Strain along [0001] under uniaxial stress as a means of setting the minimum direct gap of AlIn3AsP3 (P3m1)

The question addressed here is what strain along [0001] under uniaxial stress gives AlIn3AsP3 (P3m1) a minimum direct gap of 1.430 eV, allowing a deviation of 0.010 eV. It is answered by calculations with GLLB-SC in GPAW 26.7.0. Before these calculations, all structures were relaxed with r2SCAN. Calculations are available only at -0.75, 0, +0.75 and +1.5 %.

At 0 %, the initial calculation yields 1.344 eV. The result lies too low, and one run alone does not indicate the direction of change. A second calculation at +1.5 % yields 1.150 eV. From a linear estimate based on the last two runs, about -0.66 % is expected to give the target. The calculation is therefore run at -0.75 % and returns 1.426 eV. The result is within the tolerance, so no further runs are needed. The search required three runs in total.

The complete set of runs, in the order in which they were made, is given in the following table.

| strain (%) | minimum direct gap (eV) |
|---|---|
| 0 | 1.344 |
| 1.5 | 1.150 |
| -0.75 | 1.426 |